Setting the lattice parameter a of ZnHgTeS (R3m) by varying the pressure

The question is which pressure gives ZnHgTeS (R3m) a lattice parameter a of 4.15 Å, with a tolerance of 0.01 Å. Stillinger-Weber calculations in LAMMPS 22 Jul 2025 settle it. Only the settings 0, 2, 4, 6 and 8 GPa are available for calculation, and no values in between can be run.

A first run at 0 GPa yields 4.22 Å. It is known that pressure usually shortens the lattice parameters. Because the current value is too high, the next run used 2 GPa and obtained 4.18 Å. Drawing a straight line through the last two results puts the target near 3.5 GPa. The run at 4 GPa, the nearest setting, gives 4.15 Å. This is within the tolerance. The search is complete after three runs.